Search over biaxial strain in the (0001) plane for GaAlN2 (P3m1). Goal: density = 4.709 g/cm³ within 0.010 g/cm³. Runs: r2SCAN, VASP 6.6.1. Runs are available only at -2, -1, 0, +1 and +2 %.

At −1 %: 4.816 g/cm³. Value so far is too high. Since stretching a crystal usually lowers its density, the next setting is +1 %, which gives 4.672 g/cm³.

Since the target falls between −1 % and +1 %, the next run is at 0 %. It gives 4.744 g/cm³. Result: no setting qualifies. Closest is 0 % with 4.744 g/cm³. The target of 4.709 g/cm³ lies between the values for 0 % and +1 %, two neighbouring settings, and interpolating linearly between them places it at about +0.5 %.